Search over pressure for the wanted lattice parameter a of MgGeN2 (P3m1)

For MgGeN2 (P3m1), we are looking for the pressure that gives a lattice parameter a of 3.2232 Å within 0.0030 Å. Each run is a PET-OMat-S calculation in UPET. Runs are only possible at 0, 2, 4, 6 and 8 GPa.

We started at 0 GPa and got 3.2416 Å. Our current value is too high, and pressure usually shortens the lattice parameters. That tells us which side to search, so the next setting was 2 GPa, giving 3.2244 Å. That result falls inside the tolerance, which completes the search.